Exercise: at which pressure does the minimum direct gap of SrSn2PbO6 (P-6m2) reach 3.14 eV, within 0.01 eV? We answer this with r2SCAN+rVV10 calculations in VASP. These calculations start from structures relaxed with r2SCAN. Consider only 0, 1.5, 3 and 6 GPa, since runs at any other setting are not possible here.

The run at 6 GPa returns 3.27 eV. At the outermost setting the value is too high. The remaining candidates all lie on one side, and the next is 3 GPa. This run gives 3.19 eV. A linear estimate based on the last two runs gives about 1.1 GPa. At 1.5 GPa, the nearest available setting, the result is 3.14 eV. The tolerance is satisfied, and the search is complete.